**Setting the biaxial strain in the (010) plane so that AlGa2InSbAs3 (Pmm2) has the required volume per atom**

We seek the biaxial strain in the (010) plane at which AlGa2InSbAs3 (Pmm2) has a volume per atom of 24.9 Å³ (tolerance 0.1 Å³). The volume per atom is calculated with PBEsol, using VASP. Calculations can only be run at the following settings: -4.5, -3, -1.5 and 0 %.

We start at 0 % and obtain 25.4 Å³.
So far the result is too high, and stretching a crystal usually gives it more volume. This points to -3 %, where we obtain 24.4 Å³.
A straight line through the two latest results meets the target near -1.5 %, so the next run is at -1.5 %: 24.9 Å³.
This falls within the tolerance, which ends the search.